Finding the strain along [110] under uniaxial stress that gives a target volume per atom for BeTe (zinc blende)

Question: at what strain along [110] under uniaxial stress does the volume per atom of BeTe (zinc blende) reach 21.260 Å³, within 0.030 Å³? I answered this with LDA calculations in GPAW 26.7.0. There are no runs outside -2.4, -1.2, 0, +1.2 and +2.4 %, so intermediate settings cannot be checked.

I began at 0 % and got 21.410 Å³. Current result: too high. Stretching a crystal usually gives it more volume, so the correction points one way, and -1.2 % is the next run. It gives 21.262 Å³. This meets the target within the tolerance. Total: two runs.